## Finding the biaxial strain in the (001) plane that gives TaC (rock salt) a chosen density

My aim was to find the biaxial strain in the (001) plane for which the density of TaC (rock salt) comes to 14.96 g/cm³ with an accuracy of 0.04 g/cm³. I did this with PBE in CP2K. The settings available to me were -3, -2, -1 and 0 %, and no others.

The first calculation was at -3 %, and the result was 15.22 g/cm³.

Because stretching a crystal usually lowers its density, and my value was too high, I tried -2 % next and obtained 14.96 g/cm³.

Because this result is within the tolerance of the target, I did not need any further runs.